## Selecting from crystals of space group I-42d that contain nitrogen by minimum direct gap

We search among 12 crystals of space group I-42d that contain nitrogen for one with a minimum direct gap of 3.873 eV within 0.100 eV, computing one candidate at a time with r2SCAN in the unnamed plane-wave code. Each candidate comes with a known mean atomic mass, as listed here:

```
candidate  mean atomic mass (u)
MgGeN2                    31.24
Si2GeN4                   26.40
BePbN2                    61.06
CuPN2                     30.63
Hf2GeN4                   69.38
Si2PbN4                   45.63
AgPN2                     41.71
MgSiN2                    20.10
BeCN2                     12.26
ZnCN2                     26.35
BeGeN2                    27.41
NaPN2                     20.49
```

Among crystals of space group I-42d that contain nitrogen, a higher mean atomic mass has mostly gone together with a smaller minimum direct gap in earlier results, and the search makes use of this.

For CuPN2, the first candidate, we obtain a minimum direct gap of 2.381 eV. Since the result is too low, we go to a lower mean atomic mass: BeCN2, at 12.26 u, gives 4.356 eV. A linear estimate from the last two results places the target near a mean atomic mass of 16.75 u. We take MgSiN2, the closest remaining candidate at 20.10 u, and obtain 4.280 eV. Too high. Next comes ZnCN2, with a higher mean atomic mass of 26.35 u. We obtain 4.257 eV. This is too high, so we take a crystal with a higher mean atomic mass next: BeGeN2, whose mean atomic mass is 27.41 u. It gives 3.848 eV. This crystal is the one the search looks for, and the search ends after five runs.